The question addressed here is which biaxial strain in the (100) plane brings the minimum direct gap of GaB2P3 (Cmc2_1) to 0.892 eV, to within 0.010 eV, and it is answered by a series of GLLB-SC calculations with GPAW 26.7.0. The crystal structures were taken from an earlier relaxation with PBE. The setup permits computations at -1.2, 0, +1.2 and +2.4 %, and no further settings are included in the series.

The first run, at 0 %, gives 0.805 eV. This value is too low, and since a single run does not show which way to go, a second run is made at +1.2 %. It gives 0.897 eV. With this value inside the tolerance, the search is complete after two runs.